Finding the biaxial strain in the (111) plane at which the static permittivity of MgO (rock salt) is 13.00, within 0.20, took several PBEsol calculations in VASP, which I describe below. Runs are possible only at 0, +1.5, +3 and +4.5 %, so that is the set of settings to choose from.

My starting point was 0 %, and the result there was 10.00. Because the run at the end of the range already gave too low a value, the remaining candidates all lay on one side of it. Of those, +3 % was next, and it gave 11.79.

On a straight line through the previous two points the target falls at about +5.0 %. Taking the nearest setting, +4.5 %, gave 13.01. Since this lies within the tolerance, the search was complete after three runs.

To keep things in one place, I have collected all of those runs below, in the order they were made.

```
strain (%)  static relative permittivity
0                                  10.00
3                                  11.79
4.5                                13.01
```